This section determines, by PBEsol calculations in VASP, the thickness of a film with (001) faces for which the electron affinity of MgO (rock salt) is 1.52 eV, within 0.01 eV. Runs are restricted to the settings 4.2, 8.4, 12.6 and 16.8 Å.

Starting at 12.6 Å, the calculation gives 1.55 eV.

The result exceeds the target, but one run does not indicate the direction of change. A second run at 16.8 Å gives 1.52 eV. As this is within the tolerance of the target value, no further runs were made. The search required two runs.